This workflow looks for the biaxial strain in the (001) plane that brings the band gap of Na3CuO2 (Ibam) to 1.22 eV, with a tolerance of 0.01 eV. The calculations use PBE in CP2K. The crystal structures used here were relaxed beforehand with PBEsol. No run can be made at settings other than -2.4, -1.6, -0.8 and 0 %.

The first run, at 0 %, gives 1.13 eV. Because the first run was made at an extreme setting and came out too low, every remaining choice lies on one side of it. The workflow therefore moves to -0.8 %, and this run returns 1.22 eV. This value matches 1.22 eV within the tolerance, which ends the search.